## Locating the pressure at which LiTaO3 (R-3c) attains a given band gap

A series of r2SCAN calculations in the unnamed plane-wave code was undertaken to establish the pressure at which the band gap of LiTaO3 (R-3c) lies within 0.01 eV of 3.95 eV. The available settings are limited to 0, 4, 8, 12 and 16 GPa, and calculations at intermediate values are not possible.

The initial run was made at 0 GPa and produced 3.78 eV. The starting setting was the most extreme one available. Its value fell short of the target. Settings on the far side do not exist, so the search moved the other way. With 4 GPa, the value is 3.84 eV. On a straight-line estimate through the last two results, the target lies at about 11.3 GPa. The next run was therefore made at 12 GPa, the nearest possible setting, and gave 3.91 eV. A linear estimate from the last two results places the target at about 16.6 GPa. The run was made at 16 GPa, the closest setting available, and yielded 3.95 eV. This value agrees with the target of 3.95 eV within the tolerance, and the search ends here.